## Selecting among crystals that contain gallium by elastic constant C11

Which of 14 crystals that contain gallium has an elastic constant C11 of 260.6 GPa, within 10.0 GPa? We answer this by calculating the elastic constant C11 of one candidate after another with MACE-MPA-0 in MACE 0.3.16. Earlier calculations give the mean nearest-neighbour distance for every candidate, as listed in the following table.

| candidate | mean nearest-neighbour distance (Å) |
|---|---|
| GaCuS2 (P3m1) | 2.278 |
| LaAlGa2O6 (R3) | 1.994 |
| TaGaN2 (P3m1) | 1.978 |
| ScGaO3 (R32) | 2.011 |
| GaInBi2O6 (R3) | 2.124 |
| AlGaS3 (R-3) | 2.395 |
| AlGa2In2N5 (R-3m) | 2.170 |
| NaSrGa6 (P4/mmm) | 3.025 |
| MnGaFePt (F-43m) | 2.616 |
| Lu2GaInO6 (P-3m1) | 2.151 |
| YGa2N3 (P-3m1) | 2.219 |
| CaGa2CdPd (P4/nmm) | 2.733 |
| AlGa2BAs2N2 (P3m1) | 1.947 |
| Ga3As2P (P3m1) | 2.432 |

Earlier results for crystals that contain gallium show that those with a larger mean nearest-neighbour distance mostly have a lower elastic constant C11. This guides the choice of candidates.

1. For GaInBi2O6, the first candidate, the elastic constant C11 comes out as 217.5 GPa.
2. The value is too low. We therefore turn to TaGaN2, whose mean nearest-neighbour distance is smaller at 1.978 Å, and obtain 265.2 GPa.

This crystal is therefore the one sought, found after two runs.